The goal is to find which of 16 crystals that contain yttrium has a volume per atom of 9.750 Å³, within 0.700 Å³. The volume per atom is calculated with MACE-MPA-0 in MACE, one candidate at a time. For all candidates, the mean atomic mass is already available. The following table lists it.

| candidate | structure | mean atomic mass (u) |
|---|---|---|
| Y4Sc2AlInN8 | Pm | 43.7 |
| Cs2LiYCl6 | Fm-3m | 57.4 |
| LaY3N4 | Pm-3m | 57.7 |
| Y2SiGeO7 | Pm | 35.5 |
| YGa3N4 | Amm2 | 44.3 |
| YScGaN3 | I4mm | 40.9 |
| YScAl2O6 | P-3m1 | 28.4 |
| Y2PBrCl2 | Pmmm | 59.9 |
| YPbPSe | P4/mmm | 101.5 |
| Y4PClO4 | P2/m | 48.6 |
| Y4Pt4GeSn3 | P-43m | 130.4 |
| Y2ScAlN4 | Cm | 38.2 |
| YAl6GaN8 | C2/m | 27.0 |
| YGa3O6 | R3 | 39.4 |
| YRh2Ge2 | I4/mmm | 88.0 |
| Y3AlN4 | C2/m | 43.7 |

Earlier results for crystals that contain yttrium show a trend. Those with a higher mean atomic mass mostly have a larger volume per atom. We use this to guide the choice.

The search begins with YGa3N4. Its volume per atom is 13.377 Å³. This is too high. The next choice is YScAl2O6, which has a lower mean atomic mass of 28.4 u. Its result is 11.310 Å³. The value lies above the target. A crystal with a lower mean atomic mass is therefore next. This is YAl6GaN8, at 27.0 u. The result is 9.582 Å³. This crystal meets the target. No further candidates need to be checked.